## Search among antimony-doped crystals for a target substitution energy

Among 13 antimony-doped crystals, one with a substitution energy of 0.848 eV, within 0.100 eV, was sought. Each candidate was calculated in turn with PET-OMAD-S in UPET 0.3.1. The table below lists the distance to the site's neighbours of the candidates, taken from earlier calculations.

```
candidate  crystal structure                      defect  mean distance to neighbours (Å)
ZnS              zinc blende  Sb-doped, cell of 32 atoms                           2.5061
KBi2             cubic Laves  Sb-doped, cell of 24 atoms                           3.3031
Mo5Si3                I4/mcm  Sb-doped, cell of 48 atoms                           2.6533
SiGe                    P3m1  Sb-doped, cell of 24 atoms                           2.5929
Ir2P            antifluorite  Sb-doped, cell of 24 atoms                           2.5514
In2AsP                 P-4m2  Sb-doped, cell of 32 atoms                           2.7583
CuAg5Sn2                  Pm  Sb-doped, cell of 32 atoms                           2.9465
Ge3C                   P-3m1  Sb-doped, cell of 32 atoms                           2.5300
Si3Ge4Sn          I2_12_12_1  Sb-doped, cell of 32 atoms                           2.6389
SiSn                    R-3m  Sb-doped, cell of 28 atoms                           2.7859
TiCd2SnO6                 R3  Sb-doped, cell of 40 atoms                           2.2959
CoNi3Si8              I4/mmm  Sb-doped, cell of 24 atoms                           2.4406
Mo3Si5Ge                Fmm2  Sb-doped, cell of 27 atoms                           2.7047
```

In earlier results for antimony-doped crystals, those with a larger distance to the site's neighbours mostly had a lower substitution energy, and this trend guided the search.

1. The first calculation, for Sb-doped SiSn, gave a substitution energy of 0.115 eV.
2. Being too low, this pointed to a crystal with a smaller distance to the site's neighbours. The choice was Sb-doped Si3Ge4Sn, with 2.6389 Å, and it gave 0.616 eV.
3. The straight line through the two latest results met the target at a distance to the site's neighbours of about 2.5708 Å, and Sb-doped Ir2P, at 2.5514 Å, was the nearest candidate left. It gave 2.574 eV.
4. Since the value was too high, Sb-doped SiGe was calculated next, as its distance to the site's neighbours of 2.5929 Å was larger. The result was 0.842 eV.

With this, the crystal matching 0.848 eV had been found, after four runs.